# Finding the share of Ca replaced by Sr that gives CaCdBr4 (single layer) a chosen band gap

PBE calculations in CP2K are used to find the share of Ca replaced by Sr at which the band gap of CaCdBr4 (single layer) equals 3.179 eV to within 0.009 eV. Runs are available at 0, 25, 50, 75 and 100 % and at no other settings.

The search opens with a run at 0 %, which gives 3.304 eV. With the first run at a limit of the range and its value too high, the remaining choices all lie on one side. The run at 50 % yields 3.233 eV. Since the last step helped but did not go far enough, we move on in the same direction to 100 %. The result is 3.152 eV. The linear estimate from the last two runs is about 83 %. The nearest setting we can use is 75 %, and it gives 3.195 eV. Since 75 % and 100 % are neighbours among the available settings and the target of 3.179 eV lies between their results, there is nothing further to try. Neither result is within the tolerance. The nearer one belongs to 75 %, at 3.195 eV. Interpolating linearly between them, the target would be met at roughly 84 %.